A target substitution energy among zinc-doped crystals

Candidates: 11 zinc-doped crystals. Target substitution energy: 0.480 eV, within 0.100 eV. Method: SevenNet-0 in SevenNet, one candidate at a time.

The table lists the distance to the site's neighbours for each candidate. The values come from earlier calculations.

```
candidate	crystal structure	defect	mean distance to neighbours (Å)
GaAl3N4	Pmc2_1	Zn-doped, cell of 32 atoms	2.0269
Sc2AlInN4	C2/m	Zn-doped, cell of 32 atoms	2.2894
Li4SiGeS6	Cm	Zn-doped, cell of 36 atoms	2.3965
InTe	rock salt	Zn-doped, cell of 32 atoms	2.9431
AlInS3	R32	Zn-doped, cell of 30 atoms	2.7720
GaW3	Pm-3n	Zn-doped, cell of 32 atoms	2.7882
ErYCu2	Heusler	Zn-doped, cell of 32 atoms	3.0222
ScAlO3	R32	Zn-doped, cell of 40 atoms	2.1549
Sc3Al2N5	R-3m	Zn-doped, cell of 40 atoms	2.2082
SrLaGaO4	I4mm	Zn-doped, cell of 35 atoms	2.0925
Al2Au	antifluorite	Zn-doped, cell of 48 atoms	2.6162
```

The choice is guided by earlier results for zinc-doped crystals. There, a larger distance to the site's neighbours usually means a lower substitution energy.

The opening candidate, Zn-doped Sc3Al2N5, yields 3.268 eV. That is too high. The next candidate has a larger distance to the site's neighbours: Zn-doped GaW3, at 2.7882 Å. It gives 0.605 eV. The result exceeds the target. So the search moves to a larger distance to the site's neighbours, picking Zn-doped InTe (2.9431 Å). The result is 0.255 eV. The target of 0.480 eV was not reached. The results point to a distance to the site's neighbours between 2.7882 Å and 2.9431 Å for the wanted crystal. This follows from the rule that guided the search. No untried candidate has a distance to the site's neighbours in that window. The best result was 0.605 eV, for Zn-doped GaW3.